## A worked example: the uniaxial stress of GdYO3 (P3m1) as a function of the strain along [1-100] under uniaxial stress

Here we want to know what strain along [1-100] under uniaxial stress brings the uniaxial stress of GdYO3 (P3m1) to -1.751 GPa, within a tolerance of 0.200 GPa. Each step is a calculation with PET-OMat-S+D3(BJ) using UPET 0.3.1. In this tutorial, the only settings we can run are -2, -1, +1 and +2 %.

As a first run, we take +1 %. This gives 0.656 GPa.

So far the value is too high. Since more stretching needs more tensile stress, the next setting should lie on the side this points to, so we try -2 %. It gives -1.845 GPa. We are now within the tolerance, which ends the search after two runs.